**Finding the biaxial strain in the (001) plane that gives TaNbIr2 (P4/mmm) the wanted mean nearest-neighbour distance**

The question was at which biaxial strain in the (001) plane the mean nearest-neighbour distance of TaNbIr2 (P4/mmm) comes to 2.8200 Å, within 0.0007 Å. I answered it by calculations with MACE-MPA-0 in MACE. The calculations can only be carried out at -1.6, -0.8, 0, +0.8 and +1.6 %, so the answer is limited to these settings.

I began at 0 %, which gave 2.8129 Å.

It is known that stretching a crystal usually moves its atoms apart. As the value was too low, the next run used +1.6 %, and the result was 2.8204 Å.

As this is within the tolerance, no further runs were needed. The search took two runs in total.

If one interpolates between the runs, a value of exactly 2.8200 Å corresponds to about +1.515 %.